## Data on BaTe (rock salt): lattice parameter a versus share of Te replaced by Se

This section follows a search for the share of Te replaced by Se that brings the lattice parameter a of BaTe (rock salt) to 6.762 Å, with a tolerance of 0.020 Å, based on PBEsol runs in GPAW. Runs are available at 0, 25, 50, 75 and 100 % and at no other settings, which means the setting in question can only be one of these.

A first calculation at 100 % yields 6.566 Å. The first run sat at one end of the available settings, and its value came out too low. That left settings on one side only, so the search moved to 50 %, which gave 6.775 Å. Since the value is within the tolerance, the search ends at this run, having used two runs in total.